### Matching a target volume per atom of Al6Cu2Rh (C2/m) through adjustment of the strain along [100] under uniaxial stress

For Al6Cu2Rh (C2/m), the strain along [100] under uniaxial stress is to be found at which the volume per atom equals 16.600 Å³ within 0.010 Å³. To this end, a series of calculations is performed in UPET 0.3.1 with PET-OMat-S. Runs were possible at -2, -1, 0, +1 and +2 % only, and the discussion below is confined to these settings.

The first calculation, at +2 %, gives 16.659 Å³. At 0 %, the calculation gives 16.554 Å³. This setting was selected because the preceding value was too high and because stretching a crystal usually gives it more volume. From the last two runs, a linear estimate gives about +0.9 %. Of the available settings, +1 % lies closest, and it yields 16.604 Å³. As this value is within the tolerance of the target, the search is concluded, having required three runs in total.